The question is at which strain along [0001] under uniaxial stress the effective hole mass of Al2B3N5 (R3m) reaches 0.99 mₑ, within 0.01 mₑ. I answered it with PBEsol calculations in Quantum ESPRESSO. Only -1.5, 0, +1.5 and +3 % are available as settings for the runs, so intermediate values can't be checked directly.

At 0 %, the first calculation comes out at 1.02 mₑ. Too high. With only one point it isn't clear which way to move, so I tried +3 % next and got 0.96 mₑ. Drawing a straight line through the last two results puts the target at roughly +1.5 %. The closest available setting, +1.5 %, gives 0.99 mₑ. That's within the tolerance, so the search is done.